Using TPSS in VASP, we look for the biaxial strain in the (0001) plane at which Si5SnC6 (P3m1) has a band gap of 0.68 eV, give or take 0.02 eV. The crystal structures were relaxed beforehand with PBE, a different method from the one used for these values. Only the settings -2.4, -1.6, -0.8 and 0 % can be used for runs.

Our first setting is -2.4 %. The result is 0.37 eV. With the first result too low and the first setting already at the edge of the range, there is only one direction left to search. Running -1.6 % next gives 0.49 eV. A linear estimate based on the last two runs points to about -0.33 %. At 0 %, the closest setting available, we obtain 0.69 eV. That is close enough to 0.68 eV to fall within the tolerance, and the search stops after three runs.